Which biaxial strain in the (110) plane gives LaMg (CsCl type) a density of 4.58 g/cm³, within 0.01 g/cm³? To find out, we calculate the density with PET-OMAD-S in UPET 0.3.1 at several settings. We can carry out runs at -1, -0.5, 0, +0.5 and +1 % and at no other settings.

The first run, at +1 %, gives 4.45 g/cm³. So far the value is too low. Physics gives a clear hint here: stretching a crystal usually lowers its density. Following that hint, we move to +0.5 % and obtain 4.48 g/cm³. A linear estimate from the last two runs puts the target near -1.17 %. The nearest setting we can use is -1 %, and it gives 4.58 g/cm³. This result lies within the tolerance, which completes the search.